Search among 11 crystals of space group P4/nmm for an elastic constant C12 of 55.7 GPa, tolerance 7.0 GPa. Each candidate run separately with PET-OMat-S in UPET 0.3.1.

Each candidate already has a calculated mean nearest-neighbour distance. The values are below.

```
candidate,mean nearest-neighbour distance (Å)
ZrTiGe,2.649
ScInN2,2.252
RuWN,2.302
ScHfSn,3.009
NaGdInHg,3.216
VSiGe,2.600
ZrAgGe2,2.788
ZrAl2Cu,2.732
HfTiGe,2.654
NiMo,2.560
YMnAl,2.693
```

We pick using a trend seen before in crystals of space group P4/nmm. Those with a larger mean nearest-neighbour distance mostly have a lower elastic constant C12. The trend is not assumed beyond crystals of space group P4/nmm.

First candidate: RuWN. Elastic constant C12: 216.1 GPa. The value is too high. With a larger mean nearest-neighbour distance of 3.009 Å, ScHfSn is next and gives 69.3 GPa. Over target, so larger mean nearest-neighbour distance next. Candidate NaGdInHg, mean nearest-neighbour distance 3.216 Å. Result: 15.9 GPa. Search stopped. The results so far and the search rule say the wanted crystal should have a mean nearest-neighbour distance between 3.009 Å and 3.216 Å. No untried candidate falls in that range. Closest result: ScHfSn, with 69.3 GPa.